A target band gap: choosing among crystals of four elements

The task: among 13 crystals of four elements, find one with a band gap of 4.185 eV, within 0.100 eV. Each candidate takes an HSE06@PBE calculation in GPAW, run one after another. Before these calculations, the structures had been relaxed with a different method, PBE.

The mean atomic mass of every candidate is already known:

```
candidate   structure  mean atomic mass (u)
Rb2LaLuS4        C2/m                    77
Mg6ZnCdSe8       C2/m                    60
KTa2AgO6       P4/mmm                    60
TaBiP4O10          Pc                    42
CsYCdTe3         Cmcm                   120
Li8Ge2SO7          Pm                    19
Al2GaInN4         I-4                    37
Li2HfWSe6          R3                    85
RbKCd2Cl6      P4/mmm                    56
Cd8Te6SeS        Pmm2                   111
CsKTeCl6        F-43m                    57
NaLiSb2F12       R-3m                    31
CaZr2SnO6        Pmm2                    44
```

We can use a trend from earlier results: in crystals of four elements, a higher mean atomic mass usually comes with a smaller band gap.

First comes Cd8Te6SeS: 1.143 eV.

That is too low, so the next crystal should have a lower mean atomic mass: RbKCd2Cl6, with 56 u. It gives 3.002 eV.

Fitting a straight line to the last two points suggests a mean atomic mass of about 21 u. The candidate closest to that is Li8Ge2SO7 (19 u): 4.203 eV.

This crystal meets the target within the tolerance, and the search ends after three runs.